The aim was to identify which of 13 crystals that contain silicon had a minimum direct gap of 1.0 eV within 0.2 eV. Candidates were calculated one after the other with rSCAN in VASP. The calculations were carried out on structures relaxed with PBE. For all candidates, the mean atomic mass was available beforehand and is listed below.

\begin{tabular}{lr}
\hline
candidate & mean atomic mass (u) \\
\hline
SiSn (P3m1) & 73 \\
ZrHfSi2O8 (P1) & 38 \\
CaGa2Si2O8 (P-3c1) & 28 \\
LaTaSi2O8 (I-4m2) & 42 \\
SiGe (R3m) & 50 \\
Si2GeO6 (C2) & 25 \\
Si5C2 (Imma) & 23 \\
In2Si2O7 (C2/m) & 36 \\
ZnSiN2 (Pna2\_1) & 30 \\
BaSi2 (P4\_332) & 64 \\
SiC (P6\_3mc) & 20 \\
RuSi (P2\_13) & 65 \\
Si3Ge3N8 (R-3m) & 30 \\
\hline
\end{tabular}

Previous results on crystals that contain silicon showed the mean atomic mass and the minimum direct gap mostly moving in opposite directions, those with a higher mean atomic mass having a smaller minimum direct gap. This guided the search.

The calculation for RuSi, the first candidate, yielded 0.4 eV. As the result was too low, BaSi2 followed, with a lower mean atomic mass of 64 u. It gave 0.2 eV. With BaSi2, the result moved in the wrong direction, which indicated that the mean atomic mass was not all that counted. Further candidates were calculated. Since the value fell short of the target, the next candidate was chosen with a lower mean atomic mass. The calculation for SiGe (50 u) yielded 0.9 eV. The result met the target of 1.0 eV within the tolerance, and this crystal was taken as the one sought.